# ZrMo3N4 (P-3m1): volume per atom against pressure

The task is to determine the pressure that brings the volume per atom of ZrMo3N4 (P-3m1) to 10.38 Å³, allowing a deviation of 0.02 Å³. Each run is an r2SCAN calculation in the unnamed code. Consider only 0, 3, 6, 9 and 12 GPa, since runs at any other setting are not possible here.

A first calculation at 0 GPa gives 10.49 Å³. The value so far is too high. Since pressure lowers the volume per atom, the next setting is 6 GPa. It gives 10.30 Å³. From the last two runs, a linear estimate gives 3.5 GPa. The run at the nearest setting, 3 GPa, yields 10.39 Å³. This meets the target of 10.38 Å³ within the tolerance. The search ends after three runs.